Biaxial strain in the (0001) plane required for a specified volume per atom in Cs6CuAgO2 (P-6m2)

Target: a volume per atom of 39.14 Å³ for Cs6CuAgO2 (P-6m2), tolerance 0.05 Å³. Variable: biaxial strain in the (0001) plane. Calculations: r2SCAN in VASP. Runs are available only at the following settings: -1.5, -1, -0.5 and 0 %.

Run 1 at 0 %: 40.14 Å³. Value so far: too high. Known behaviour: stretching a crystal usually gives it more volume. Next setting: −0.5 %, result 39.85 Å³. A straight line through the last two runs reaches the target at about −1.72 %. The nearest available setting is −1.5 %, which gives 39.12 Å³. This is within tolerance of the target, and the search ends.